We calculate the maximum zone-centre phonon frequency without LO shift of 11 crystals that contain cadmium one by one with PBE in VASP until one reaches 173.12 cm⁻¹ within 10.00 cm⁻¹.

The following table collects the volume per atom of the candidates from earlier calculations.

| candidate | structure | volume per atom (Å³) |
|---|---|---|
| MgCd2WO6 | I4/m | 11.96 |
| BaCd3Te4 | Pm-3m | 33.91 |
| CdPbS2 | R3m | 30.79 |
| MgCd2Se2S | Imm2 | 27.43 |
| CdZnS2 | P-4m2 | 22.98 |
| Mg2CdN2 | P-3m1 | 13.05 |
| Zn4CdSe4S | R3m | 24.05 |
| Zn2CdTe3 | Cmc2_1 | 31.60 |
| CdAg | CsCl type | 19.51 |
| CsCdF3 | cubic perovskite | 18.98 |
| InCdAg2 | Pmm2 | 20.20 |

The choice follows a trend from earlier results for crystals that contain cadmium: where the volume per atom is larger, the maximum zone-centre phonon frequency without LO shift is mostly lower.

The search begins with CdZnS2. Its maximum zone-centre phonon frequency without LO shift is 292.25 cm⁻¹. The result is too high, so we move to a crystal with a larger volume per atom: MgCd2Se2S, with 27.43 Å³. It gives 313.10 cm⁻¹. Against the rule of thumb, MgCd2Se2S takes us further from the target. The volume per atom is clearly not all that counts, and we go on. We are above the target and move to a larger volume per atom: Zn2CdTe3, at 31.60 Å³, yields 169.55 cm⁻¹. This crystal is the one the search looks for, so it ends here.